At which strain along [010] under uniaxial stress does the transverse strain of ZrHf5N6 (P2/m) reach 0.304 %, within 0.030 %? I answer this with PET-MAD-S 1.6 calculations in UPET. Available settings: -1, -0.5, +0.5 and +1 %. Calculations at other settings are not possible.

The first run, at +0.5 %, gives -0.116 %.
So far the result is too low. Because a crystal that is stretched in one direction usually shrinks across it, the next run used -1 %. It gives 0.325 %.
That meets the target: at -1 %, the value is 0.325 %, after two runs.